Our goal is a crystal with a minimum direct gap of 3.349 eV, allowing 0.100 eV either way. There are 10 crystals that contain tellurium to choose from, and each calculation, done with HSE06 in VASP 6.6.1, covers one of them. All crystal structures were first relaxed with PBEsol, and the calculations were then done on those structures.

We already know the mean atomic mass of every candidate, as listed below.

| candidate | mean atomic mass (u) |
|---|---|
| Cd3Hg3TeSe2S3 (P31m) | 110.1 |
| CdCu2SiTe4 (I-42m) | 97.2 |
| MgMnTeSe (Cm) | 71.5 |
| Na6Te2ClO8F (Fm-3m) | 32.0 |
| ReTeS (F-43m) | 115.3 |
| Ge2TeS (Cm) | 76.2 |
| Sr2NiTeO6 (C2/m) | 45.8 |
| KLiTe (P4/nmm) | 57.9 |
| SnPb4Te5 (I4/mmm) | 158.6 |
| Ga2Cu2Te3S (C2) | 85.2 |

For crystals that contain tellurium, earlier results show the mean atomic mass and the minimum direct gap mostly moving in opposite directions, so a higher mean atomic mass suggests a smaller minimum direct gap. That guides our choice.

Starting with Na6Te2ClO8F, we get 4.785 eV.

That's above the target. Next is MgMnTeSe, whose mean atomic mass is higher at 71.5 u, and it gives 1.084 eV.

From the last two results, a straight line points to a mean atomic mass of about 47.3 u. Among those left, Sr2NiTeO6 is closest with 45.8 u. The calculation gives 4.048 eV.

Drawing a straight line through the last two points, we expect the target near a mean atomic mass of 51.9 u. The closest candidate left is KLiTe, at 57.9 u. Its result is 3.399 eV.

This crystal fits the target, and the search is done.